The bulk modulus is to be 63 GPa, within 6 GPa, for one of 12 crystals that contain zinc. Candidates are calculated singly with MACE-MPA-0+D3(BJ), using MACE. For reference, earlier calculations provide the mean nearest-neighbour distance of every candidate:

```
candidate,structure,mean nearest-neighbour distance (Å)
Zn5Hg3O8,Pm,2.0357
Zn2Al3GaO8,Cm,1.9062
ZnHgS2,R3m,2.3888
Zn2CdHgSeS3,Pm,2.4148
Mg2Zn3CdO6,Cm,1.9947
ZnSiO3,Amm2,1.7116
MgZnSi2O6,R3,1.8184
Mg2Zn4Te3Se3,P3m1,2.5398
MgZnSe2,P6_3mc,2.4879
ZnSe,P4/nmm,2.5234
Zn4Si3GeAs8,P-4,2.3957
La2ZnSiO6,P4/mmm,1.9950
```

In earlier results for crystals that contain zinc, the mean nearest-neighbour distance and bulk modulus mostly move in opposite directions, a larger mean nearest-neighbour distance going with a lower bulk modulus. This shapes the choice.

1. The calculation for Mg2Zn4Te3Se3, taken first, gives 49 GPa.
2. Below target, so the next candidate has a smaller mean nearest-neighbour distance. This is MgZnSe2, at 2.4879 Å, giving 56 GPa.
3. A straight line through the last two results puts the target at a mean nearest-neighbour distance of about 2.4360 Å. Of those left, Zn2CdHgSeS3 is nearest (2.4148 Å) and gives 61 GPa.

We have found the crystal matching 63 GPa, after three runs.